The share of Al replaced by Zn that gives NbAl6W (P4/mmm) a chosen lattice parameter a

Runs with PET-OMAD-S in UPET search for the share of Al replaced by Zn that brings the lattice parameter a of NbAl6W (P4/mmm) to 3.7940 Å, within 0.0005 Å. The available settings are 0, 2.08, 4.17 and 8.33 %, and nothing in between can be run.

Starting at 2.08 % yields 3.8032 Å.

The value exceeds the target. To find the direction, a second run is made at 8.33 %. Result: 3.7939 Å.

That is within the tolerance of the target, so the search ends.

Interpolation between the runs puts exactly 3.7940 Å at roughly 8.26 %.